Among 10 crystals of space group C2 that contain oxygen, a crystal with a Young's modulus of 42 GPa, within 5 GPa, is sought. Candidates are calculated one after the other with SevenNet-0 in SevenNet 0.13.0. The following table lists the formation energy of the candidates, taken from earlier calculations.

| candidate | formation energy (eV/atom) |
|---|---|
| ScAlSi2O7 | −3.03 |
| Al3BiO6 | −2.51 |
| CdSi2SnO7 | −2.21 |
| LaYSi2O7 | −3.25 |
| Ge2SnO6 | −1.58 |
| LaYNb2O8 | −3.12 |
| LuScSi2O7 | −3.26 |
| Sc2TaNbO8 | −3.09 |
| SiGe2SnO8 | −1.88 |
| Na3Li2ReO6 | −1.82 |

The selection is guided by a trend seen in earlier results for crystals of space group C2 that contain oxygen: where the formation energy is higher, the Young's modulus is mostly lower.

A first calculation was made for ScAlSi2O7, giving 195 GPa. That is too high, so the next candidate should have a higher formation energy: Ge2SnO6, with a formation energy of −1.58 eV/atom. It gives 42 GPa. This is the crystal that was looked for, and no further candidates are examined. In total, two runs were required.